# Target density of states near the Fermi level: a search through crystals that contain titanium

Of 9 crystals that contain titanium, one was sought with a density of states near the Fermi level of 0.438 states/eV per atom, within 0.020 states/eV per atom. The density of states near the Fermi level was calculated candidate by candidate, using r2SCAN in the unnamed code.

Values of mean nearest-neighbour distance from earlier calculations, one per candidate:

<table>
<tr><th>candidate</th><th>mean nearest-neighbour distance (Å)</th></tr>
<tr><td>TiTaN2 (P4/mmm)</td><td>2.153</td></tr>
<tr><td>TiTa3Si2 (Fmm2)</td><td>2.586</td></tr>
<tr><td>Ti3MoSi2 (Fmm2)</td><td>2.552</td></tr>
<tr><td>TiNbC2 (P4/mmm)</td><td>2.198</td></tr>
<tr><td>TiP (NiAs type)</td><td>2.512</td></tr>
<tr><td>TiCu2 (P6/mmm)</td><td>2.466</td></tr>
<tr><td>TiTaVN3 (P-6)</td><td>2.009</td></tr>
<tr><td>TiPtSiGe (Pmn2_1)</td><td>2.526</td></tr>
<tr><td>TiMo2N (P4/nmm)</td><td>2.202</td></tr>
</table>

Among crystals that contain titanium, a larger mean nearest-neighbour distance had mostly gone with a higher density of states near the Fermi level in earlier results. The search was steered by this. Started with TiTaVN3, which gave 0.241 states/eV per atom. To bring the value up toward the target, a larger mean nearest-neighbour distance was tried: TiMo2N, at 2.202 Å, which gave 0.574 states/eV per atom. The last two results, joined by a straight line, placed the target near a mean nearest-neighbour distance of 2.123 Å. The nearest candidate left, TiTaN2 at 2.153 Å, was run next and gave 0.445 states/eV per atom. Its result lay within the tolerance, so this was the crystal looked for. The search ended after three runs.